We want to find the share of Al replaced by Mn that brings the lattice parameter c of Al2CoCu (P4/mmm) to 5.8157 Å, with a tolerance of 0.0040 Å, using MACE-MPA-0 calculations in MACE. Only the settings 0, 6.25, 12.5 and 25 % are open to calculation, so the search proceeds over this list alone.

We begin at 25 % and obtain 5.8671 Å. With the first setting taken from one end of the range, the value it gives is too high, and so the search can only continue in one direction. Moving on to 12.5 %, we obtain 5.8364 Å. The straight line through the two latest runs meets the target at about 4.1 %. Taking the nearest available setting, 6.25 %, we find 5.8262 Å. That moved towards the target without reaching it, so the next run goes on to 0 % and yields 5.8064 Å. The search therefore ends without a setting that satisfies the tolerance. Between the neighbouring settings 0 % and 6.25 % the result passes through the target of 5.8157 Å, but neither run lands close enough to it. The best we can offer is 0 %, with 5.8064 Å. Interpolating linearly between the two results, we would expect to reach the target at about 2.9 %.